Search over pressure for a chosen volume per atom of CF4 (C2/c)

This search looks for the pressure at which the volume per atom of CF4 (C2/c) hits 11.4 Å³ to within 0.1 Å³, using rVV10 as implemented in the unnamed code. Calculations can be done at 0, 1, 2, 3 and 4 GPa, and at no other setting.

A first calculation at 0 GPa yields 12.6 Å³. The current result is too high. It helps to recall that pressure lowers the volume per atom. Following that, we moved to 1 GPa, with a result of 11.6 Å³. Since the last step fell short, the next setting is 2 GPa, beyond it. It yields 11.0 Å³. We stop here with no setting that works. The results for 1 GPa and 2 GPa lie on either side of 11.4 Å³, and these two settings are next to each other, so there is nothing in between to try. Neither is within the tolerance. The closest is 1 GPa, giving 11.6 Å³, and a straight line between the two results crosses the target at about 1.3 GPa.